Finding the biaxial strain in the (001) plane that gives Be12Co (I4/mmm) a target volume per atom

Which biaxial strain in the (001) plane brings the volume per atom of Be12Co (I4/mmm) to 7.643 Å³, within 0.010 Å³? The answer is sought with WC in SIESTA. Calculations are available only at the following settings: -1.5, -1, -0.5 and 0 %.

Starting at 0 %, the run gives 7.790 Å³. The value so far is too high. Since stretching a crystal usually gives it more volume, the next run moves to -0.5 %, which gives 7.719 Å³.

From the last two runs, a linear estimate gives about -1.04 %. The closest available setting, -1 %, yields 7.648 Å³. That falls within the tolerance, which ends the search. It took three runs in total.